Search among point defects in crystals that contain aluminium for a target maximum gap near the Fermi level

Target: a maximum gap near the Fermi level of 3.46 eV (within 0.10 eV) among 10 point defects in crystals that contain aluminium. Candidates are calculated one at a time with r2SCAN using VASP.

For each candidate, the distance to the site's neighbours is known from earlier calculations:

```
candidate    crystal structure                      defect  mean distance to neighbours (Å)
Al2O3                     C2/m  Pb-doped, cell of 30 atoms                           2.2795
GaAlAs2                  P-4m2  Cd-doped, cell of 32 atoms                           2.5919
ScAlInN3                  P3m1  Ga-doped, cell of 24 atoms                           2.1641
Al2AsP                    P3m1  Se-doped, cell of 48 atoms                           2.5396
ZnAlAsSe                   R3m   P-doped, cell of 28 atoms                           2.3144
GaAlN2                      Cm                    12.5% Si                           1.7827
Al3Ga2Sb5                  R3m  Sn-doped, cell of 30 atoms                           2.6355
LiZrAlPd                 F-43m  Ta-doped, cell of 32 atoms                           2.6846
ScAlCO                    R-3m   P-doped, cell of 32 atoms                           2.2556
Al2In2Sb3As               Pmm2                    12.5% Ti                           2.7345
```

Earlier results for point defects in crystals that contain aluminium show that those with a larger distance to the site's neighbours mostly have a smaller maximum gap near the Fermi level. This trend guides the choice of candidates, and it applies only to point defects in crystals that contain aluminium.

First candidate: Ta-doped LiZrAlPd, giving 0.98 eV.

Below target, so a smaller distance to the site's neighbours is needed. GaAlN2 with 12.5% Si, at 1.7827 Å, gives 3.40 eV.

The value lies within the tolerance, so this crystal is the answer to the search.